Which crystal to pick among crystals that contain scandium for a target entropy at 298 K

Using PET-OMAD-S in UPET 0.3.1, the entropy at 298 K was calculated for one candidate at a time, to find which of 9 crystals that contain scandium reaches 30.54 J/(K·mol of atoms), within 0.70 J/(K·mol of atoms).

Earlier calculations give the following values of mean nearest-neighbour distance for the candidates.

```
candidate      structure  mean nearest-neighbour distance (Å)
ScGa2Cu3O6          C2/m                               1.8821
Sc2SbP            P4/mmm                               2.7773
Sc2CdSe4             I-4                               2.5669
Sc3InN             Pm-3m                               2.3902
ScGaInN3            P3m1                               2.2019
ScAl2Ni3           P-3m1                               2.4957
ScAuSi      half-Heusler                               2.6503
ScAlIn2           P4/mmm                               3.0591
Sc2AlIn5          I4/mmm                               3.0995
```

Among crystals that contain scandium, a larger mean nearest-neighbour distance has mostly gone with a higher entropy at 298 K in earlier results, and the search uses this. The first candidate is Sc2AlIn5, whose entropy at 298 K comes out at 38.98 J/(K·mol of atoms). Too high, so we looked for a smaller mean nearest-neighbour distance. The choice is ScAuSi, whose mean nearest-neighbour distance is 2.6503 Å, and the result is 30.93 J/(K·mol of atoms). The search is finished: this is the crystal that was sought, found after two runs.